### Screening films with (010) faces for a target electron affinity

The search covers 14 films with (010) faces for an electron affinity of 4.186 eV, within 0.100 eV. Each candidate is run separately with PBEsol in VASP.

The band gap of every candidate is known from earlier calculations and listed below.

```
candidate        crystal structure    film  band gap (eV)
Cd3TeSeS(010)                   Cm   6.5 Å           1.56
Sc2GaN3(010)                  Immm   4.5 Å           1.27
Al3GaP4(010)                    Cm   3.9 Å           2.09
VTlO3(010)                    Pbcm   5.5 Å           3.07
AlGa2B3N6(010)                  Cm   4.3 Å           0.59
AlIn5As6(010)                   Cm  12.7 Å           0.74
LuTaO4(010)                   P2/c  10.8 Å           4.07
Sb2Te2Se(010)                 C2/m   8.4 Å           0.43
Si2CSO(010)                     Cc   6.2 Å           3.60
BaCl2(010)                    Pnma   7.0 Å           5.20
Al3Ga2P5(010)                   Cm   5.8 Å           0.39
Na2SO4(010)                   Fddd  12.2 Å           4.44
Ga3In2As5(010)                  Cm   4.1 Å           1.49
Al3Ga2InN6(010)                 Cm   4.8 Å           1.45
```

Since a larger band gap has mostly meant a smaller electron affinity for films with (010) faces in earlier results, the next candidate is picked by its band gap. The first candidate, Sb2Te2Se(010), gives 4.291 eV. To come down, the next choice is AlGa2B3N6(010), whose band gap of 0.59 eV is larger. It gives 4.394 eV. Against the rule of thumb, AlGa2B3N6(010) lands further from the target. The band gap alone does not decide the result, and the search continues. To come down, the next choice is AlIn5As6(010), whose band gap of 0.74 eV is larger. It gives 4.211 eV. With this result the search has found its crystal, after three runs.